Goal: find, among 13 crystals that contain mercury, a crystal whose bulk modulus is 53.58 GPa within 0.90 GPa. Calculations use PET-OMat-S in UPET, one candidate at a time. The table below collects the volume per atom of each candidate, known from previous calculations.

| candidate | volume per atom (Å³) |
|---|---|
| Hg3PbTe4 (Pm-3m) | 30.878 |
| MnHgTe2 (P-4m2) | 34.056 |
| Cd2Hg2SeS3 (P3m1) | 27.503 |
| Zn2HgTe3 (P3m1) | 31.912 |
| Cd2HgSe2S (I-4m2) | 28.907 |
| Mg2Hg2SeS3 (P3m1) | 25.901 |
| Zn5HgTe5S (Cm) | 29.009 |
| Cd2Hg2SeS3 (Amm2) | 27.483 |
| AgHgSCl (Pmma) | 27.241 |
| Na4Zn3HgAs4 (I-42m) | 21.927 |
| Mn2Al4NiHg (Pmmm) | 14.332 |
| Zn3HgSeS3 (P3m1) | 22.654 |
| Zn2Hg2SeS3 (P3m1) | 24.348 |

Earlier results for crystals that contain mercury show that those with a larger volume per atom mostly have a lower bulk modulus. This guides the choice among the candidates. Zn5HgTe5S is calculated first and gives 42.83 GPa. Below target, so the next pick is Mg2Hg2SeS3, whose volume per atom, 25.901 Å³, is smaller. Result: 49.57 GPa. The two most recent results, joined by a straight line, point to a volume per atom of roughly 24.052 Å³. Zn2Hg2SeS3, with 24.348 Å³, is the nearest remaining candidate, and its calculation gave 53.65 GPa. Found it. This crystal meets the tolerance after three runs.